The question here is the pressure at which the minimum direct gap of CdTiO3 (R-3) comes to 3.101 eV, within 0.007 eV. It is answered by calculations with LDA in Quantum ESPRESSO. The structures entering these calculations are those obtained earlier by relaxation with r2SCAN. Calculations can be done at 0, 2, 4, 6 and 8 GPa and at no other setting.

Starting at 0 GPa, the result is 2.980 eV. A value that is too low at the outermost setting leaves a single direction open. The search therefore continues with 4 GPa and obtains 3.071 eV. By a linear estimate from the last two runs, the target lies at about 5.3 GPa. The next run is at 6 GPa, the nearest available setting, and gives 3.098 eV. This is within the tolerance, and the search ends.